The question was what pressure brings the band gap of SiC (Pnnm) to 0.320 eV, give or take 0.006 eV. I searched for the answer with r2SCAN in GPAW 26.7.0. The structures themselves come from an earlier relaxation with PBEsol. Runs are possible only at 0, 4, 8, 12 and 16 GPa.

I began with 8 GPa, which gave 0.376 eV. The value was above the target. Since a single run doesn't show the direction, I made a second one at 0 GPa, which gave 0.434 eV. The last two runs, joined by a straight line, point to about 15.7 GPa. I went with 16 GPa, the closest I could do, which gave 0.319 eV. That falls within the tolerance, so I did not need further runs. It took three runs in all.